### Finding the biaxial strain in the (001) plane that gives Mn6GaInC2 (P4/mmm) the wanted density

We look for the biaxial strain in the (001) plane at which Mn6GaInC2 (P4/mmm) has a density of 7.72 g/cm³, within 0.03 g/cm³, and run MACE-MPA-0 calculations in MACE 0.3.16 to find it. Only -3, -1.5, 0, +1.5 and +3 % are available as settings for the runs.

At −1.5 %, the first calculation yields 7.55 g/cm³. So far the result is too low. We know that stretching a crystal usually lowers its density, so the next run uses −3 % and gives 7.71 g/cm³. This meets the target of 7.72 g/cm³ within the tolerance, which ends the search after two runs.